# The effective hole mass of crystals that contain carbon and a search for a set value

There are 14 crystals that contain carbon to choose from. We want one with an effective hole mass of 2.095 mₑ, give or take 0.100 mₑ. We calculate one candidate at a time with r2SCAN+D3(BJ) in VASP 6.6.1.

Below is the band gap of each candidate. These numbers are from earlier calculations.

| candidate | structure | band gap (eV) |
|---|---|---|
| Se2C | Pnma | 2.241 |
| TeH4CN2 | P2_12_12 | 2.337 |
| Ag2C2SN2O | Pm | 2.268 |
| Ge2CO2 | I-4m2 | 1.967 |
| SnH20Se2C8Cl4 | P2_1/c | 3.065 |
| H8Se3C16 | P2_12_12_1 | 2.720 |
| CS2 | Pnma | 3.091 |
| CO2 | Pnma | 7.264 |
| Si3SnC4 | Pmm2 | 1.200 |
| Au2C2SN2O | Pm | 1.882 |
| H3CCl | P2_1/c | 5.845 |
| Si4SnC5 | P3m1 | 0.901 |
| TeH8C13 | P2/c | 2.256 |
| NbBiC2 | P6_3mc | 0.554 |

Earlier results for crystals that contain carbon show a trend. Those with a larger band gap mostly have a larger effective hole mass. I used this to choose the next candidate.

We start with Au2C2SN2O. The result is 0.915 mₑ. This is too low. So we pick a crystal with a larger band gap: CS2, with 3.091 eV. It gives 1.585 mₑ. The result is below the target. The next candidate should have a larger band gap. We choose H3CCl, at 5.845 eV. It gives 2.703 mₑ. After three runs, the search did not find the wanted crystal. Its band gap should lie between 3.091 eV and 5.845 eV, given the search rule and the results so far. We have no untried candidate with a band gap in that range. Of the crystals we tried, CS2 came closest, with 1.585 mₑ.